Which of 14 crystals that contain aluminium has an effective hole mass of 0.98 mₑ, within 0.10 mₑ? To find out, the effective hole mass is calculated with PBE in SIESTA, one candidate at a time. From earlier calculations, the band gap of each candidate is already known:

| candidate | structure | band gap (eV) |
|---|---|---|
| ScAl2GaS6 | R3 | 1.66 |
| Al8AsP7 | Cm | 1.48 |
| Al2In3As2P3 | Cm | 0.90 |
| Mg5ZnAl3GaO12 | Cm | 2.86 |
| Ga3AlN4 | R3m | 1.97 |
| LuYAl2O6 | R32 | 5.28 |
| AlGa3In4O12 | R3 | 1.67 |
| LaLuAl2O6 | P4/mmm | 3.19 |
| Al5BN6 | P3m1 | 4.06 |
| Y2AlGaO6 | R-3 | 4.54 |
| Al2InBN4 | Pm | 2.11 |
| Al4As3P | P-43m | 1.42 |
| YAlInN3 | P2_1 | 1.98 |
| Al3GaSb2As2 | Fmm2 | 0.55 |

The search is guided by earlier results for crystals that contain aluminium, in which a larger band gap usually came with a larger effective hole mass.

For Al3GaSb2As2, the first candidate, the result is 0.13 mₑ. Since the result is too low, the search turns to Al8AsP7, whose band gap is larger at 1.48 eV. Its result is 0.32 mₑ. A straight-line estimate from the last two runs calls for a band gap of around 4.71 eV. Next comes Y2AlGaO6, the nearest remaining candidate at 4.54 eV, which gives 1.04 mₑ. This crystal meets the target, and the search stops here.